# Strain along [100] under uniaxial stress and the volume per atom of Fe7Ni (C2/m)

For Fe7Ni (C2/m), which strain along [100] under uniaxial stress gives a volume per atom of 11.437 Å³ within 0.008 Å³? Calculations with EAM in LAMMPS decide. Runs can be made only at -0.8, 0, +0.8 and +1.6 %.

First result, at 0 %, is 11.491 Å³. The value is too high. Given that stretching a crystal usually gives it more volume, the appropriate next setting is −0.8 %. The run with −0.8 % gives 11.438 Å³. This is close enough to the target, and the search ends here after two runs.